**TiNbCo4 (F-43m): the biaxial strain in the (111) plane that gives a chosen volume per atom**

Search over biaxial strain in the (111) plane for TiNbCo4 (F-43m). Target volume per atom: 12.43 Å³ within 0.03 Å³. Each run is a PBEsol calculation in GPAW. The available settings are 0, +1.2, +2.4 and +3.6 %. No others can be run.

First setting 0 %. The value comes out as 12.02 Å³. The value so far is too low. It is known that stretching a crystal usually gives it more volume. So the next setting is +2.4 %. It gives 12.42 Å³. This is within the tolerance. The search ends here.